## Volume per atom of Ni3PtSi2Ge2 (Pm) as a function of pressure

Target: volume per atom of Ni3PtSi2Ge2 (Pm) at 13.60 Å³ ± 0.03 Å³. Variable: pressure. Method SevenNet-l3i5, program SevenNet. Runs are available only at 0, 1.5, 3 and 6 GPa.

Initial setting 0 GPa, result 13.74 Å³.

Because pressure lowers the volume per atom, a value that is too high calls for a step toward 1.5 GPa. Run at 1.5 GPa: 13.60 Å³. The result is close enough to 13.60 Å³. Search ends.